**Determining the uniaxial strain along z needed for a given volume per atom of Na3Sb (P6_3/mmc)**

Here the aim is to adjust the uniaxial strain along z until the volume per atom of Na3Sb (P6_3/mmc) comes within 0.04 Å³ of 29.30 Å³. Each run is a calculation with PBEsol in the unnamed code. It should be kept in mind that runs are possible at 0, +0.75, +1.5, +2.25 and +3 % and at no other settings.

The first run, at +3 %, gives 29.74 Å³.

The current value is too high. From physics we expect the following: stretching a crystal usually gives it more volume. Following this, we continue with +2.25 % and obtain 29.53 Å³.

Assuming a straight line through the two most recent points, we expect the target at about +1.43 %. The run at +1.5 %, the nearest available setting, gives 29.31 Å³.

The result meets the target of 29.30 Å³ within the tolerance, and no further runs are needed.